Among 13 crystals that contain nitrogen, a crystal with a Debye temperature of 351.3 K, within 20.0 K, was sought. Candidates were calculated one after another with MACE-MPA-0 in MACE 0.3.16.

Earlier calculations had provided the volume per atom for every candidate. These values are given in the following table.

| candidate | volume per atom (Å³) |
|---|---|
| Ge2SiN4 (spinel) | 9.6 |
| Al6As3PN2 (P31m) | 17.6 |
| Mn2NCl (P-4m2) | 15.0 |
| ScAl6GaN8 (C2/m) | 9.1 |
| TiTaWN3 (Pm) | 10.2 |
| ZrWN2 (P-6) | 11.6 |
| Ga2B2SbAsN2 (Pm) | 14.3 |
| TiMoCN (P4mm) | 10.2 |
| TaNb4CN4 (P3m1) | 11.1 |
| Si2N2O (Cmc2_1) | 12.2 |
| Zr2Hf2N3 (R3m) | 13.6 |
| TiNbWN3 (Pm) | 10.1 |
| ZrNbCrN3 (P3m1) | 10.5 |

Earlier results for crystals that contain nitrogen showed that those with a larger volume per atom mostly had a lower Debye temperature, and this guided the choice of candidates.

For the first candidate, Ge2SiN4, the calculation gave a Debye temperature of 902.5 K. This was too high, so a crystal with a larger volume per atom was tried next: Mn2NCl, with a volume per atom of 15.0 Å³. It gave 295.4 K. A linear estimate from the last two results put the target near a volume per atom of 14.5 Å³. The closest remaining candidate was Ga2B2SbAsN2 (14.3 Å³), which gave 354.9 K. This was the crystal that had been sought, and the search ended there.